Adjustment of biaxial strain in the (001) plane to set the volume per atom of WMo2TeO12 (Cm)

Target: volume per atom of WMo2TeO12 (Cm) equal to 13.62 Å³ ± 0.01 Å³, varying the biaxial strain in the (001) plane. Method: PBEsol, run in VASP. The set of permitted settings is restricted to -1.5, -1, -0.5 and 0 %.

The first run, at 0 %, gives 13.81 Å³. The current result is too high, and stretching a crystal usually gives it more volume. The search therefore moves to -0.5 %. Result: 13.72 Å³. Assuming a straight line through the last two results, the target lies near -1.06 %. The run is made at the closest available setting, -1 %, and gives 13.62 Å³. The deviation from 13.62 Å³ is within the tolerance. The search is complete after three runs.